The question here is at which share of Hg replaced by Cd the density of ZnHgTeSe (P3m1) reaches 7.119 g/cm³, within 0.070 g/cm³. We answer it with Stillinger-Weber calculations in LAMMPS. The available settings are limited to 0, 33.3, 66.7 and 100 %.

At 66.7 %, the first calculation yields 6.181 g/cm³. Too low so far. To see which way the value moves, we make a second run at 0 %, which gives 7.085 g/cm³. That is within the tolerance, so the search ends here.